### Which of the films that contain copper has the wanted maximum atomic spin moment?

Which of 9 films that contain copper has a maximum atomic spin moment of 0.77 μB, within 0.10 μB? The maximum atomic spin moment is calculated with PBEsol in Quantum ESPRESSO, one candidate at a time. Earlier calculations give the mean nearest-neighbour distance of each candidate, listed in the table below.

| candidate | crystal structure | film | mean nearest-neighbour distance (Å) |
|---|---|---|---|
| CoCuPt(11-20) | P3m1 | 5.3 Å | 2.406 |
| FeCu(11-20) | R-3m | 7.4 Å | 2.406 |
| Co2NiCu2(001) | Immm | 12.4 Å | 2.415 |
| NiCu2Ag(001) | – | 9 Å, Ni at the surface | 2.478 |
| Co2NiCu3(11-20) | – | 7 Å, Ni at the surface | 2.374 |
| SrFeCuO3(010) | Amm2 | 7.9 Å | 1.961 |
| Ni3Cu2Au3(111) | – | 9 Å, Ni at the surface | 2.516 |
| MnCuAs(100) | P4/nmm | 5.3 Å | 2.431 |
| NiCu(110) | P4/mmm | 7.0 Å | 2.426 |

To pick the next candidate, we use a trend seen in earlier results for films that contain copper: a larger mean nearest-neighbour distance mostly comes with a smaller maximum atomic spin moment.

We start with FeCu(11-20). Its maximum atomic spin moment comes out as 2.80 μB. Too high. A larger mean nearest-neighbour distance is needed, so Ni3Cu2Au3(111) (2.516 Å) is next, giving 0.63 μB. A straight line through the last two results puts the target at a mean nearest-neighbour distance of about 2.509 Å. Among the candidates left, NiCu2Ag(001) comes nearest (2.478 Å), and it gives 0.06 μB. Against the rule of thumb, NiCu2Ag(001) takes the result further from the target. Clearly mean nearest-neighbour distance is not the only factor, and the search continues. Since the result is too low, we pick a crystal with a smaller mean nearest-neighbour distance, namely NiCu(110) (2.426 Å), and get 0.76 μB. The search among the candidates therefore ends with this crystal, whose result lies within the tolerance.